For Li2O (antifluorite), we look for the pressure at which the minimum direct gap comes to 6.43 eV, within 0.05 eV. Each run is a calculation with WC in PySCF. Before these calculations, the structures had been relaxed with another method, r2SCAN. Calculations are available only at the following settings: 0, 4, 8, 12 and 16 GPa.

The first run, at 8 GPa, gives 5.90 eV. The value is too low. Since one run cannot tell us in which direction to move, we try a second setting, 0 GPa, and obtain 5.32 eV.

Taking the last two runs and joining them with a straight line, we expect the target at roughly 15.3 GPa. The closest available setting, 16 GPa, gives 6.40 eV. The result lies within the tolerance, so no further runs are needed.

The runs described above are set out in the next table, in the same order in which they were carried out.

| pressure (GPa) | minimum direct gap (eV) |
|---|---|
| 8 | 5.90 |
| 0 | 5.32 |
| 16 | 6.40 |